We search 10 crystals of 5 elements for a bulk modulus of 92.2 GPa, within 4.0 GPa, calculating one candidate after another with MACE-MPA-0 in MACE.

Earlier calculations give the formation energy of each candidate. The table below lists them.

```
candidate             formation energy (eV/atom)
Li2In2SiGe3O12 (P1)                        -2.06
Cu2HgSiTe3Se (Cm)                          -0.18
Na2LiGa3Se3S3 (P31m)                       -0.77
YTaSiGeO8 (I-4m2)                          -2.81
Na2Li2TaNb3O12 (R3)                        -2.66
Cs2K3CuTeO2 (P-4m2)                        -1.09
ZrHfSnPb3O9 (Cm)                           -2.29
Al2Ga2SbAs2P (Cm)                          -0.35
Al2In2SbAs2P (Pm)                          -0.29
Ti5NiSiPbB (Pm)                            -0.43
```

The choice follows a trend seen for crystals of 5 elements. Earlier results show that a higher formation energy mostly comes with a lower bulk modulus.

Starting with Na2LiGa3Se3S3, we get 40.8 GPa.

That is too low, so the next pick has a lower formation energy: Li2In2SiGe3O12, at -2.06 eV/atom. It gives 90.4 GPa.

So this crystal is the one we were looking for.